## Finding the uniaxial strain along z that gives Sc (hcp) a chosen shortest interatomic distance

The question is which uniaxial strain along z brings the shortest interatomic distance of Sc (hcp) to 3.20 Å, within 0.01 Å. Calculations with PBE in the unnamed code answer it. The set of possible settings is limited to -0.63, 0, +2.2 and +4.76 %.

The first run, at 0 %, gives 3.22 Å. The value so far is too high. It is known that stretching a crystal usually moves its atoms apart. This points to -0.63 %. The run there gave 3.20 Å. The result lies within the tolerance. No further runs are needed.